The task was to find the thickness of a film with (001) faces at which the ionisation energy of La2SO6 (C2/c) reached 4.98 eV, within 0.02 eV. This was determined with PBE calculations in VASP 6.6.1. Only the settings 4, 8.1, 12.1 and 16.1 Å were available for runs.

A first calculation at 12.1 Å returned 4.93 eV.

The result fell short of the target, and a single run did not show which way to go. A second run at 8.1 Å gave 4.98 eV. This was within the tolerance, and the search ended after two runs.